### Screening crystals with the wurtzite structure by minimum direct gap

Using SCAN in GPAW 26.7.0, we calculate the minimum direct gap of 11 crystals with the wurtzite structure one at a time until one comes to 1.11 eV, within 0.07 eV. We took the crystal structures as relaxed beforehand with r2SCAN. The mean atomic mass of each candidate is already known and is listed below.

```json
[
  {"candidate": "SiSn", "mean atomic mass (u)": 73.40},
  {"candidate": "ZnSe", "mean atomic mass (u)": 72.18},
  {"candidate": "SnC", "mean atomic mass (u)": 65.36},
  {"candidate": "ZnO", "mean atomic mass (u)": 40.69},
  {"candidate": "GaN", "mean atomic mass (u)": 41.87},
  {"candidate": "ZnS", "mean atomic mass (u)": 48.72},
  {"candidate": "GaAs", "mean atomic mass (u)": 72.32},
  {"candidate": "CdSe", "mean atomic mass (u)": 95.69},
  {"candidate": "SiGe", "mean atomic mass (u)": 50.36},
  {"candidate": "ZnTe", "mean atomic mass (u)": 96.49},
  {"candidate": "GaP", "mean atomic mass (u)": 50.35}
]
```

Earlier results for crystals with the wurtzite structure show that those with a higher mean atomic mass mostly have a smaller minimum direct gap, and we use this to guide the choice.

1. GaN goes first, with a minimum direct gap of 2.39 eV.
2. The result is above the target, so we pick a crystal with a higher mean atomic mass. SiSn, at 73.40 u, gives 0.40 eV.
3. A linear estimate from the last two results places the target near a mean atomic mass of 62.15 u. The closest remaining candidate is SnC, at 65.36 u, which gives 1.07 eV.

With this result inside the tolerance, the search has found its crystal after three runs.